The question is which of 11 crystals of space group C2 has an effective hole mass of 0.33 mₑ, within 0.06 mₑ. The effective hole mass is calculated with PBE in GPAW, one candidate at a time. Earlier calculations give the band gap of each candidate, as listed in the table below.

| candidate | band gap (eV) |
|---|---|
| Al5Sb2As3 | 1.32 |
| ScInGe2O7 | 2.74 |
| Zn2Ge2AsP3 | 0.86 |
| MgHfTa2O8 | 3.84 |
| Y2TaNbO8 | 3.71 |
| Al5Sb2AsP2 | 1.30 |
| MgGeSn2N4 | 0.87 |
| Ge3Pb2C5 | 0.97 |
| Al5Sb2P3 | 1.26 |
| Al2Cu2TeSe3 | 0.80 |
| ZnHg2S3 | 1.58 |

The choice is guided by earlier results for crystals of space group C2, in which the band gap and the effective hole mass mostly rise together. The search opens with ZnHg2S3, for which the result is 0.83 mₑ. To bring the result down, a crystal with a smaller band gap is needed, and MgGeSn2N4, with a band gap of 0.87 eV, gives 0.84 mₑ. For MgGeSn2N4 the result departed from the target against expectation, showing that the band gap is only part of the picture. The search carries on from here. As the result is too high, the search moves to a smaller band gap and takes Al2Cu2TeSe3 (0.80 eV), which comes out at 0.30 mₑ. This meets the target of 0.33 mₑ within the tolerance, so this crystal is the match, after three runs.